### Finding the share of Ni replaced by Pt that gives Al6Co2Ni3Cu (Pmm2) a target formation energy

This work finds, by PBEsol calculations with GPAW, the share of Ni replaced by Pt for which the formation energy of Al6Co2Ni3Cu (Pmm2) equals -0.655 eV/atom to within 0.006 eV/atom. The accessible settings are limited to 0, 33.3, 66.7 and 100 %.

At 0 %, the initial calculation yields -0.573 eV/atom. An initial calculation at the limit of the range gave a value above the target. Only settings in one direction are therefore left, and 66.7 % follows with -0.654 eV/atom. This lies within the tolerance of the target, so the search ends after two runs.